At which pressure does the mean nearest-neighbour distance of Ir (fcc) reach 2.6871 Å, within 0.0020 Å? We answer this with PBEsol calculations in GPAW. The setting can take the values 0, 5, 10 and 20 GPa, and runs at intermediate settings are not possible.

At 0 GPa, the first result is 2.7076 Å. The current result is too high, and pressure usually brings the atoms closer together. The search accordingly continues with 5 GPa and obtains 2.6963 Å. A straight line through the last two runs reaches the target at about 9.1 GPa. The nearest available setting is 10 GPa, which gives 2.6857 Å. The result is close enough to 2.6871 Å, and no further runs are needed.